## Finding the share of Ni replaced by Co at which AlNi (CsCl type) reaches a chosen density

This part asks at which share of Ni replaced by Co the density of AlNi (CsCl type) comes to 5.977 g/cm³, with a tolerance of 0.005 g/cm³. To answer this, calculations were run with MEAM in LAMMPS 22 Jul 2025. No settings other than 0, 25, 50, 75 and 100 % can be used in the calculations.

Starting at 100 %, the calculated value is 6.105 g/cm³. Since the first result was too high and it came from the setting at the very end of the range, the search had to move in the only direction left. This led to 50 %, which gave 6.029 g/cm³. The last two results suggest, using a straight line, that the target lies at about 16 %. The run at 25 %, the nearest available setting, gives 5.987 g/cm³. The direction was right, but the step was not large enough, so 0 % is tried next and gives 5.974 g/cm³. This is within the tolerance of the target, so the search ends here. Interpolation between the runs gives about 5.8 % as the setting for exactly 5.977 g/cm³.